Which of the 15 crystals that contain zirconium has a maximum zone-centre phonon frequency without LO shift of 767.26 cm⁻¹, within 20.00 cm⁻¹, is found by calculating candidates in turn with PBE in VASP. For each candidate, the mean atomic mass is already available:

| candidate | mean atomic mass (u) |
|---|---|
| Zr4CuHg (P4/mmm) | 104.84 |
| ZrTaC2 (P4/mmm) | 74.05 |
| BaZrAg2Te4 (Cmm2) | 119.34 |
| ZrTiPb2O6 (R3m) | 64.95 |
| ZrSe (NiAs type) | 85.10 |
| ZrHfO4 (P2_1/m) | 55.62 |
| ZrHf3O8 (P-4m2) | 62.89 |
| Zr2HfTiO8 (P-42m) | 44.73 |
| Sr2ZrTiO6 (P4/mmm) | 41.03 |
| Ba2ZrNbO6 (Fm-3m) | 55.48 |
| Zr2FeRuSe2 (R3m) | 82.88 |
| Sr2ZrHfO6 (P4/mmm) | 54.09 |
| Sc2ZrS2N2 (P-6m2) | 39.04 |
| Zr3HfSe8 (P-4m2) | 90.33 |
| PbZrO3 (Amm2) | 69.28 |

Earlier results for crystals that contain zirconium show that those with a higher mean atomic mass mostly have a lower maximum zone-centre phonon frequency without LO shift. This guides the choice of the next candidate.

First candidate: PbZrO3, with 531.22 cm⁻¹.

Since the value is below the target, we move to a lower mean atomic mass and take Sr2ZrTiO6, whose mean atomic mass is 41.03 u. The result is 786.69 cm⁻¹.

This crystal meets the target 767.26 cm⁻¹ within the tolerance, so it is the one sought. The search ends after two runs.